Selecting one of the crystals that contain sodium by its band gap

The question was which of 15 crystals that contain sodium had a band gap of 0.48 eV, within 0.10 eV. The band gap was calculated with BLYP in SIESTA, one candidate at a time.

For each candidate, the mean nearest-neighbour distance was available from previous calculations, as the table shows.

```
candidate                  mean nearest-neighbour distance (Å)
K2NaCrF6 (Fm-3m)                                          2.18
NaNbO3 (R3c)                                              2.02
KNaTe (Pnma)                                              3.34
Na3P (P6_3/mmc)                                           2.92
Na2SeO (P-6m2)                                            2.45
NaNbO3 (cubic perovskite)                                 2.17
NaLiTa2O6 (R32)                                           2.06
Na2TaNbO6 (C2)                                            2.07
NaLiTaNbO6 (C2)                                           2.02
NaTaO3 (P4/mbm)                                           2.12
NaLaHf2O6 (I-42m)                                         2.20
NaLiNb2O6 (R3)                                            1.98
Na2TaNbO6 (R3)                                            2.04
Na2Li4HgPb (P4/mmm)                                       3.03
Cs2NaFeF6 (Fm-3m)                                         2.28
```

The selection was guided by earlier results for crystals that contain sodium, in which the band gap was mostly smaller where the mean nearest-neighbour distance was larger.

1. The search began with NaLiTaNbO6, which gave 3.65 eV.
2. As the value was above the target, Na2Li4HgPb was calculated next, having a larger mean nearest-neighbour distance, 3.03 Å. It gave 0.00 eV.
3. By a linear estimate through the last two results, the target lay at a mean nearest-neighbour distance of about 2.90 Å. Of those not yet calculated, Na3P, at 2.92 Å, came closest. It gave 0.49 eV.

This result met the target of 0.48 eV within the tolerance, so the crystal sought had been identified after three runs.